Finding a target effective hole mass among crystals of four elements

Among 9 crystals of four elements, which one has an effective hole mass of 0.31 mₑ to within 0.01 mₑ? We calculate the effective hole mass with r2SCAN+D4 in VASP 6.6.1, taking one candidate at a time. The crystal structures used here had been relaxed beforehand with PBE+D3(BJ).

We begin from the minimum direct gap of the candidates, taken from earlier calculations and given in the table that follows.

```json
[
  {"candidate": "Bi2Sb2Te3Se3", "structure": "Pm", "minimum direct gap (eV)": 0.486},
  {"candidate": "Al8Te3Se3S2", "structure": "P3m1", "minimum direct gap (eV)": 1.758},
  {"candidate": "GaInTeSe", "structure": "P-6m2", "minimum direct gap (eV)": 0.669},
  {"candidate": "Ga3InTe2Se2", "structure": "P3m1", "minimum direct gap (eV)": 0.722},
  {"candidate": "Sb4Te4SeS", "structure": "Pm", "minimum direct gap (eV)": 0.466},
  {"candidate": "Ga3InTeSe3", "structure": "P3m1", "minimum direct gap (eV)": 0.761},
  {"candidate": "Al4TeSe2S", "structure": "R3m", "minimum direct gap (eV)": 1.910},
  {"candidate": "Li2Be2SeC", "structure": "P4mm", "minimum direct gap (eV)": 2.279},
  {"candidate": "Al4TeSeS2", "structure": "P3m1", "minimum direct gap (eV)": 1.662}
]
```

The search is guided by a trend seen in earlier results for crystals of four elements, namely that those with a larger minimum direct gap mostly also have a larger effective hole mass.

The search opens with GaInTeSe, which gives 0.18 mₑ. Since the value is too low, we choose Ga3InTeSe3, which has a larger minimum direct gap of 0.761 eV. The calculation yields 0.21 mₑ. To raise the value, the next candidate is Al4TeSeS2, with a larger minimum direct gap, namely 1.662 eV. Its result is 0.31 mₑ. The result agrees with the target within the tolerance, so the search ends with this crystal.